For AlNi2Cu3 (Pm), we seek the biaxial strain in the (001) plane at which the strain normal to the plane equals 1.61 % within 0.20 %, using PBE calculations in VASP. For reference, the available settings are -2.4, -1.2, +1.2 and +2.4 %, and no others.

We begin at +2.4 %, which gives -1.69 %. So far the result is too low, and a crystal that is stretched in a plane usually gets thinner across it. The search therefore continues with +1.2 %, and the value becomes -0.84 %.

A straight line through the last two runs reaches the target at about -2.3 %. The nearest available setting is -2.4 %, which gives 1.70 %. This lies within the tolerance, so the search ends after three runs.

Each run mentioned above is listed here, from first to last.

```
strain (%)  normal strain (%)
2.4                     -1.69
1.2                     -0.84
-2.4                     1.70
```